Which of 10 nitrogen-doped crystals has a substitution energy of 4.5 eV, within 0.2 eV? I calculated the substitution energy with SevenNet-0 in SevenNet 0.13.0, one candidate at a time. Here is the change in volume per atom of each candidate, as found in earlier calculations.

```
candidate   crystal structure                                                              defect  change in volume (%)
Ba2ZrSnO6              P4/mmm                                           N-doped, cell of 40 atoms                 0.453
Zn2Al3GaO8               R-3m                                           N-doped, cell of 28 atoms                 0.925
Ta6AlSiC4               P-6m2                                           N-doped, cell of 48 atoms                -0.226
ZrO2                     Ccce  N-doped, −3.6% biaxial strain in the (110) plane, cell of 24 atoms                 0.545
ZrTi3O8                  C222                                           N-doped, cell of 36 atoms                 0.347
Al4SbAs2P               P-42m                                           N-doped, cell of 64 atoms                -1.889
SiGeO4                   Cmmm                                           N-doped, cell of 24 atoms                 0.996
TiNbPb2O6              P4/mmm                                           N-doped, cell of 30 atoms                 2.701
Si5SnC6                  P3m1                                           N-doped, cell of 48 atoms                -0.680
Li3ClO                  Pm-3m                                           N-doped, cell of 40 atoms                 1.628
```

In earlier results for nitrogen-doped crystals, a larger change in volume per atom is mostly paired with a higher substitution energy. I used that pattern to decide which candidate to try.

I started with N-doped Zn2Al3GaO8, which gives 5.0 eV.

That is too high, so next comes a crystal with a smaller change in volume per atom: N-doped ZrO2, with 0.545 %. It gives 4.9 eV.

A straight line through the last two results puts the target at a change in volume per atom of about -0.975 %. Of the remaining candidates, N-doped Si5SnC6 comes nearest (-0.680 %), and it gives -2.7 eV.

The linear estimate from the last two results is a change in volume per atom of about 0.481 %. N-doped Ba2ZrSnO6, with 0.453 %, is nearest among those left and gives 5.0 eV.

By a straight line through the last two points, the target should lie at a change in volume per atom near 0.379 %. I chose N-doped ZrTi3O8 (0.347 %) and got 4.4 eV.

That meets the target of 4.5 eV, so this crystal is the one.